At which pressure does the minimum optical phonon frequency of CoNi (P4/mmm) come to 192.02 cm⁻¹, within 2.00 cm⁻¹? This question is answered here with SevenNet-0 calculations in SevenNet 0.13.0. Only the settings 0, 5, 10 and 15 GPa were available for the runs.

The search begins at 0 GPa, where the result is 177.54 cm⁻¹. A value below the target was obtained in the first run, which used a setting at one end of the range. The search is therefore continued on the one remaining side, with 5 GPa. The result is 191.47 cm⁻¹. This value is sufficiently close to the target, and so no further runs were needed.